The aim is to identify the strain along [110] under uniaxial stress for which CsHgCl3 (cubic perovskite) exhibits a transverse strain of -0.24 % within 0.05 %. The calculations employ PBE as implemented in Quantum ESPRESSO 7.5. The available runs are restricted to settings of -1.5, -0.75, +0.75 and +1.5 %.

We begin at -0.75 %, which gives 0.28 %.

The current value is too high. As a crystal that is stretched in one direction usually shrinks across it, the appropriate next setting is +0.75 %, for which the calculation returned -0.24 %.

The value thus meets the target of -0.24 % within the stated tolerance, and the search ends here after two runs.